## Which biaxial strain in the (0001) plane gives Cu (hcp) the density we want

At what biaxial strain in the (0001) plane does the density of Cu (hcp) come to 8.757 g/cm³ (within 0.030 g/cm³)? To find out, we ran PBEsol calculations in VASP 6.6.1. The available settings are 0, +1.5, +3 and +4.5 %, and no others can be run.

The first result, at 0 %, is 9.286 g/cm³. So far the result is too high. The physics helps here: stretching a crystal usually lowers its density. Following that, we go to +3 %, which gives 8.935 g/cm³. The last two runs, joined by a straight line, point to about +4.5 %. So we take +4.5 %, the closest available setting, which gives 8.776 g/cm³. This is close enough to the target of 8.757 g/cm³, which ends the search after three runs.

For reference, this is the full list of runs, oldest first:

```
strain (%)  density (g/cm³)
0                     9.286
3                     8.935
4.5                   8.776
```